The task is to identify which of 15 crystals of four elements has a minimum direct gap of 1.242 eV within 0.200 eV. Candidates are calculated one after another with PBEsol+D3, using SIESTA. All calculations were performed on structures previously relaxed with r2SCAN.

For all candidates, the mean atomic mass is available beforehand. The values are listed below.

```
candidate,mean atomic mass (u)
Hg2Ge2N3Cl3 (R3),69
AlGa2Ag3S6 (P31c),57
MgGaInO4 (R3m),39
GaInCdO4 (R3m),52
Mg2Ge2N3Cl3 (R3),34
SiGeSn2O8 (Pmmm),39
Zn3CdHgSe5 (Imm2),90
Zn2Ge2N3Cl3 (R3),42
Cd2Ge2N3Cl3 (R3),52
Ba3AsPO8 (R3m),50
AlB4P4N (R3m),21
La4SeS3O4 (Cm),66
RbSn2As3O12 (R-3),41
InSiCN (P3m1),42
K2CaC2O6 (R-3m),22
```

Earlier results for crystals of four elements show that those with a higher mean atomic mass mostly have a smaller minimum direct gap. This was used to guide the choice of candidates.

The calculation for Mg2Ge2N3Cl3, chosen as the first candidate, gives 1.675 eV. Since the value is too high, the search moves to a higher mean atomic mass. For RbSn2As3O12, with 41 u, 2.525 eV is obtained. Against the expected tendency, RbSn2As3O12 gives a value further from the target, so the mean atomic mass cannot be the sole criterion. Further calculations are performed. With the result above the target, AlGa2Ag3S6 is selected next for its higher mean atomic mass of 57 u. This yields 1.273 eV. This is within the tolerance of the target, 1.242 eV, and this crystal is therefore identified as the one sought. The search ended after three runs.